Out of 14 crystals that contain tellurium, which one has a volume per atom of 28.81 Å³, within 0.50 Å³? We calculate volume per atom one candidate at a time with PET-OMat-S in UPET 0.3.1. What we do know up front is the mean atomic mass of every candidate:

```
candidate,mean atomic mass (u)
Cd6TeS5 (P3m1),80.2
Zn2TeSe (Pmn2_1),84.3
MgZnHgTe3 (P3m1),112.2
Mg3ZnCdTe5 (Pm),88.9
Ge4SnTe3Se2 (I4mm),95.0
Cd2TeS (R-3m),96.1
MgZnCd2TeS3 (P1),67.3
CdSnTe2 (R3m),121.6
Ge6SnTe6Se (Cm),99.9
CrFeTe2 (Imm2),90.8
ZnHgSnTe3 (Imm2),127.9
Mg2ZnCdTe4 (Pm),92.1
Cd5TeS4 (I-4m2),81.8
LaCeSb2Te2 (P4mm),129.6
```

For crystals that contain tellurium, a higher mean atomic mass has mostly gone with a larger volume per atom in earlier results, so that's a useful guide here.

Starting with MgZnHgTe3, the result is 33.63 Å³. Too high. Next is Cd2TeS, whose mean atomic mass is lower at 96.1 u, and it gives 24.76 Å³. A linear estimate from the last two runs points to a mean atomic mass of around 103.5 u. So next is Ge6SnTe6Se, at 99.9 u, and the result is 28.51 Å³. This crystal fits, and the search ends after three runs.